In this exercise, the elastic constant C13 of 10 crystals that contain zirconium is calculated candidate by candidate with EAM in LAMMPS, until one is found at 84.2 GPa within 2.0 GPa. We begin from the values of volume per atom found in earlier calculations, which are given for each candidate in the table.

```
candidate    structure  volume per atom (Å³)
Zr2Ta             P3m1                  21.2
Zr2FeCu3          R-3m                  14.0
Zr3Al3NiCu2      P-62m                  16.5
Zr2Ti3            R-3m                  19.7
ZrAg5           P4/mmm                  18.2
Zr2Ta3            R-3m                  19.8
Zr2CuPt         P4/mmm                  18.0
MgZr2Ti         P4/mmm                  21.1
ZrTa              R-3m                  20.6
Zr2FeAu3          R-3m                  18.1
```

The choice is guided by a tendency seen in earlier results for crystals that contain zirconium: a larger volume per atom mostly goes with a lower elastic constant C13.

The first calculation, for MgZr2Ti, yields an elastic constant C13 of 87.3 GPa.

Since the value is too high, the next candidate should have a larger volume per atom. We choose Zr2Ta (21.2 Å³), which gives 84.2 GPa.

This crystal is therefore the one sought, and the search ends here.